## Finding the strain along [001] under uniaxial stress that gives ZrZnCu2S4 (I-42m) a chosen volume per atom

For ZrZnCu2S4 (I-42m), which strain along [001] under uniaxial stress gives a volume per atom of 19.30 Å³, within 0.01 Å³? We answer this with calculations in VASP 6.6.1, using PBEsol. Calculations can be run only at the following settings: -2.25, -1.5, -0.75 and 0 %.

We begin at 0 %, which gives 19.36 Å³. The value so far is too high. Since stretching a crystal usually gives it more volume, the next setting to try is -1.5 %, which gives 19.30 Å³. That is close enough to the target to count, and the search ends here.